**Finding the share of B replaced by Ga at which BP (zinc blende) reaches a target volume per atom**

At which share of B replaced by Ga does the volume per atom of BP (zinc blende) reach 13.675 Å³, within 0.400 Å³? This section answers the question with PET-OMAD-S calculations in UPET. Calculations are available only at 0, 25, 50, 75 and 100 %.

At 50 %, the starting point, the value is 15.416 Å³.
A value above the target after one run leaves the direction open, so the next run is placed at 25 %. The result is 13.475 Å³.
This meets the target 13.675 Å³ within the tolerance, and no further run is needed.
An interpolation between the calculated points puts exactly 13.675 Å³ at about 27.6 %.